**Locating the pressure at which Sc2Sn2O7 (Fd-3m) attains a given minimum direct gap**

Using VASP 6.6.1 with PBE, we determine the pressure at which the minimum direct gap of Sc2Sn2O7 (Fd-3m) comes to 2.79 eV, allowing a tolerance of 0.01 eV. Runs are limited to 0, 3, 6 and 12 GPa, and no intermediate settings are available.

The first run, at 0 GPa, gives 2.74 eV.

A value that is too low at the outermost setting leaves only one direction for the search. The next run therefore used 3 GPa, and the value obtained was 2.81 eV.

The settings 0 GPa and 3 GPa are neighbours, and their results bracket the target of 2.79 eV. Neither result is within the tolerance, so no setting satisfies the search. The best available is 3 GPa, which gives 2.81 eV, while a linear estimate places the target at about 2.1 GPa.